**Adjusting the pressure until Hf2CoNi2Si4 (Imm2) has the wanted volume per atom**

I search for the pressure that gives Hf2CoNi2Si4 (Imm2) a volume per atom of 14.22 Å³, within 0.09 Å³. The runs use PBE in VASP. The available runs cover 0, 3, 6 and 12 GPa, with nothing in between.

My first run is at 0 GPa. It gives 15.57 Å³. The value so far is too high. Since pressure lowers the volume per atom, I move to 3 GPa, which gives 15.20 Å³. Going by a straight line through the last two points, the target lies at about 10.9 GPa. So I take 12 GPa, the nearest setting, which gives 13.71 Å³. The target sits between what 3 GPa and 12 GPa give. I run 6 GPa, between them, which gives 14.20 Å³. This lies within the tolerance, so I stop the search.